Calculations with PBEsol in GPAW are carried out on 8 crystals that contain calcium, one at a time, to find one with a bulk modulus of 43.6 GPa, within 2.0 GPa. The following table gives the formation energy of each candidate, taken from previous calculations.

| candidate | structure | formation energy (eV/atom) |
|---|---|---|
| CaAl2 | I4/mmm | -0.130 |
| CaMgHfGe2 | Cmmm | -0.527 |
| CaMoSe4 | I4_1/a | -0.643 |
| SrCa2PbO | P4/mmm | -1.570 |
| BaCaO2 | P-6m2 | -2.630 |
| Ca2BiSbO6 | C2/m | -2.102 |
| CaMgGe | half-Heusler | -0.502 |
| CaY4CdSe8 | F-43m | -1.691 |

Earlier results for crystals that contain calcium show that those with a higher formation energy mostly have a lower bulk modulus. This relation is used to guide the choice of candidates. Ca2BiSbO6 is taken as the first candidate. The calculated bulk modulus is 135.6 GPa. The target has been exceeded, which calls for a higher formation energy. The next candidate is CaAl2, with -0.130 eV/atom, and the result is 43.4 GPa. This crystal is therefore the one sought, and the search ends after two runs.